## Finding the biaxial strain in the (001) plane that gives Cu3AsS4 (P-43m) a set mean nearest-neighbour distance

Task: find the biaxial strain in the (001) plane at which the mean nearest-neighbour distance of Cu3AsS4 (P-43m) reaches 2.2625 Å within 0.0008 Å, using r2SCAN calculations in VASP. The available settings are -2.4, -1.6, -0.8 and 0 %, and no others.

First, at 0 %, the result is 2.2735 Å.

So far the value is too high, and stretching a crystal usually moves its atoms apart. This points to −1.6 %, giving 2.2625 Å.

The result is close enough to 2.2625 Å, so the search is complete after two runs.